This search varies the shear strain between [001] and [010] for HfNb3Si2Ge2 (Pm) until its mean nearest-neighbour distance comes within 0.001 Å of 2.538 Å. Each run uses PBEsol in VASP. Runs are possible only at 0, +1.2, +2.4 and +3.6 %.

At 0 %, the first result is 2.542 Å.

The opening run takes an extreme setting. Its value comes out too high, so only the settings on one side stay in play. Next is +1.2 %, which gives 2.538 Å.

That is within the tolerance. The search ends after two runs.